For GaP (zinc blende), we ask which biaxial strain in the (111) plane gives a volume per atom of 19.66 Å³, with a tolerance of 0.07 Å³, and answer it with PET-OMAD-S runs in UPET. Runs can be performed at -1.5, 0, +1.5 and +3 %, but not at any intermediate setting.

Starting at 0 %, we obtain 20.10 Å³. The value we have is too high, and stretching a crystal usually gives it more volume. This places the next run at −1.5 %, which returns 19.66 Å³. That result meets the target of 19.66 Å³ within the tolerance, and we stop after two runs.